The aim is to find the biaxial strain in the (0001) plane at which Ni2Ge (P6_3/mmc) has a strain normal to the plane of -1.311 %, within 0.100 %. The strain normal to the plane is calculated with PBE in Quantum ESPRESSO 7.5. The settings at which a run can be performed are -2, -1, +1 and +2 %, and no intermediate values are available.

Run 1 is made at -1 %. Result: 0.752 %. So far the result is too high. It is known that a crystal that is stretched in a plane usually gets thinner across it. The next setting is therefore +1 %, and it yields -0.664 %.

The last two runs define a straight line that meets the target at about +1.9 %. At +2 %, the nearest setting available, the result is -1.273 %. That lies within the tolerance, so no further run is needed. Total: three runs.